# Minimum direct gap of Ba4NbInO8 (C2/m) as a function of pressure

HSE06@PBE calculations with GPAW locate the pressure giving Ba4NbInO8 (C2/m) a minimum direct gap of 4.74 eV (tolerance 0.01 eV). Geometries come from an earlier relaxation with r2SCAN. The accessible settings are restricted to 0, 3, 6 and 12 GPa.

A first calculation at 0 GPa yields 4.79 eV. The opening run at an extreme setting came out too high, which leaves settings on one side only. At 6 GPa, the value is 4.71 eV. A linear estimate from the last two runs points to about 3.7 GPa. We run the nearest setting, 3 GPa, and obtain 4.74 eV. This is within tolerance of the target, and no further runs are needed.